# Finding the share of Te replaced by S that sets the formation energy of Ba2GeTe2Se2 (P2_1/m)

We look for the share of Te replaced by S at which Ba2GeTe2Se2 (P2_1/m) has a formation energy of −1.30 eV/atom, within 0.01 eV/atom. The runs use PBEsol in SIESTA 5.4.2. The available settings are 0, 25, 50, 75 and 100 %. No other settings can be run.

We start at 25 %. The result is −1.34 eV/atom.

Below target. With only one run the direction is unclear, so we test 0 %, which gives −1.30 eV/atom. That matches −1.30 eV/atom within the tolerance, and the search is done.